Which of these 13 films that contain oxygen has an electron affinity of 3.627 eV, within 0.100 eV? To answer that, the candidates were calculated one at a time with rSCAN in VASP 6.6.1. Before these calculations, the structures were relaxed with PBE, which is a different method from the one used for the values here. Earlier calculations give the band gap for every candidate, listed here:

```
candidate	crystal structure	film	band gap (eV)
ZnBeO2(11-20)	P3m1	5.9 Å	3.0
SiGeO4(100)	Cmmm	6.1 Å	3.7
ZrHfSeO3(010)	–	10 Å, Se at the surface	2.2
SnSiO4(100)	P2_1	9.3 Å	3.0
Y2O3(010)	Pbcn	8.7 Å	3.1
ZrO2(100)	I4_1/amd	10.1 Å	4.2
ZrHfO4(010)	–	10 Å, O at the surface	3.8
In2Si2O7(110)	C2/m	15.7 Å	2.7
PrClO(100)	P4/nmm	4.0 Å	1.1
HfO2(001)	Pbca	15.3 Å	4.1
BaWO4(001)	I4_1/a	6.5 Å	4.9
HfTiO4(100)	I-4m2	7.8 Å	3.3
ZrTiO4(100)	–	8 Å, O at the surface	3.3
```

For films that contain oxygen, earlier results suggest a trend: the band gap and the electron affinity tend to move in opposite directions, so those with a larger band gap mostly have a smaller electron affinity. This guides which one to pick.

The search begins with BaWO4(001). Its electron affinity is 2.304 eV. That is too low, so the next candidate should have a smaller band gap: SiGeO4(100), with a band gap of 3.7 eV. It gives 4.976 eV. From a linear estimate based on the last two results, a band gap of about 4.3 eV is needed. Among the remaining crystals ZrO2(100), at 4.2 eV, is nearest to that. It gives 2.679 eV. The last two results, joined by a straight line, reach the target at a band gap near 4.0 eV. HfO2(001) is the nearest remaining candidate, at 4.1 eV, and comes out at 3.499 eV. The value is too low. Going to a smaller band gap leads to ZrHfO4(010) at 3.8 eV, which gives 3.664 eV. That is close enough to 3.627 eV, so the search stops with this crystal.